# Screening of crystals of three elements for a given band gap

The aim was to find which of 11 crystals of three elements has a band gap of 1.72 eV, within 0.20 eV. Candidates were calculated one after another using PBEsol in ABINIT.

Previous calculations give the formation energy of all candidates. They are summarised in the table that follows.

| candidate | formation energy (eV/atom) |
|---|---|
| TaWN2 (P-6m2) | −0.822 |
| AlGaO3 (R-3) | −2.520 |
| InCuTe2 (P-4m2) | −0.211 |
| HfTi3O8 (C222) | −3.249 |
| ZnCdSe2 (R3m) | −0.590 |
| HfMoSi (P-62m) | −0.678 |
| LiTaO3 (P4/mbm) | −2.698 |
| BiSbTe3 (C2/m) | −0.013 |
| InAlN2 (Pm) | −0.471 |
| Ga2Si2O7 (C2/c) | −2.410 |
| MgZnSe2 (R3m) | −0.923 |

In earlier results for crystals of three elements, crystals whose formation energy is higher mostly have a smaller band gap. We rely on this trend when selecting candidates.

1. We started with LiTaO3, which gave 2.44 eV.
2. The value was too high. The next candidate, Ga2Si2O7, has a higher formation energy of −2.410 eV/atom, and it gave 3.92 eV.
3. The result for Ga2Si2O7 moved away from the target, against the rule of thumb. So the formation energy is not all that counts. To lower the result, the next candidate needed a higher formation energy. HfMoSi, with −0.678 eV/atom, gave 0.00 eV.
4. With the result below the target, we turned to MgZnSe2, whose formation energy of −0.923 eV/atom is lower. It yielded 1.56 eV.

It is therefore the crystal that was looked for. The search required four runs.